# Finding the biaxial strain in the (001) plane that gives CaZnO2 (Pmmn) its target band gap

The question for CaZnO2 (Pmmn) is at which biaxial strain in the (001) plane its band gap reaches 4.380 eV, within 0.020 eV. We answer it with HSE06@PBE calculations in GPAW 26.7.0. Structural relaxation was done separately and earlier, with PBEsol. For this study, runs are limited to -2.4, -1.2, 0, +1.2 and +2.4 %, with nothing in between.

At 0 %, the first result is 4.209 eV. That is too low, and one run does not show which way to move, so the second run goes at −2.4 %. It gives 4.379 eV. That is inside the tolerance, so the search stops here after two runs.